### Finding a crystal with a given longitudinal speed of sound among crystals that contain phosphorus

Calculations with PET-MAD-S 1.6 in UPET were run on 14 crystals that contain phosphorus, one at a time, to find one whose longitudinal speed of sound reached 2.62 km/s within 0.10 km/s.

The mean atomic mass of each candidate was already known:

```
candidate   structure  mean atomic mass (u)
Na3P           I4/mmm                 24.99
Al2BAs2P        I-4m2                 40.93
In3AsPN          P3m1                 77.39
AlGa3P4         P-4m2                 45.01
In2AsP         P2_1/m                 83.88
AlIn5P6          P3m1                 65.58
Ni3Sn2P2         R-3m                 67.92
Lu4AsPSe3       P-6m2                115.85
Hg2PBr            R3m                128.01
Ta4As3P            C2                122.44
Al5SbP4          Imm2                 38.06
CdPbP2            R3m                 95.39
Ga2InAsP2        P3m1                 65.19
Ga3In2Sb4P        R3m                 95.68
```

The next candidate was chosen using earlier results for crystals that contain phosphorus, in which a higher mean atomic mass mostly came with a lower longitudinal speed of sound. A first calculation on Al5SbP4 gave a longitudinal speed of sound of 6.67 km/s. Since the value was too high, the next candidate needed a higher mean atomic mass. Hg2PBr, at 128.01 u, was run and gave 2.59 km/s. The value fell within the tolerance, so the search ended with this crystal.